The goal here is to find, among 17 crystals that contain barium, a crystal with a mean nearest-neighbour distance of 2.87 Å, within 0.03 Å. Each candidate is calculated separately with WC in Quantum ESPRESSO 7.5. The following table shows the known mean atomic mass of each candidate.

```
candidate                  mean atomic mass (u)
Ba2TiSnO6 (P4/mmm)                        53.72
BaNaRePbO6 (F-43m)                        64.97
BaSi2 (CdI2 type)                         64.50
Ba2BiSbCl2O4 (Amm2)                       74.03
BaPtSi3 (I4mm)                            83.33
CsBaI3 (Pnma)                            130.19
BaF2 (fluorite)                           58.44
Ba2NaReO6 (Fm-3m)                         57.99
Ba6AsPN2 (Fm-3m)                          95.79
Ba3SeO2 (P-3m1)                           87.16
BaSbClO2 (Cmcm)                           65.31
BaTaO3 (cubic perovskite)                 73.26
BaTiO3 (R3m)                              46.64
BaZr2PbO6 (P4/mmm)                        62.30
BaSrBrN (R3m)                             79.72
BaVO3 (cubic perovskite)                  47.25
BaPbO3 (cubic perovskite)                 78.51
```

We can narrow the search with a trend seen in earlier results for crystals that contain barium: those with a higher mean atomic mass mostly also have a larger mean nearest-neighbour distance. For BaTaO3, the first candidate, the calculated mean nearest-neighbour distance is 2.20 Å. The value falls short of the target, so we go to a higher mean atomic mass. For Ba6AsPN2 (mean atomic mass 95.79 u), the result is 2.90 Å. This result meets the tolerance, so this crystal is the one we wanted.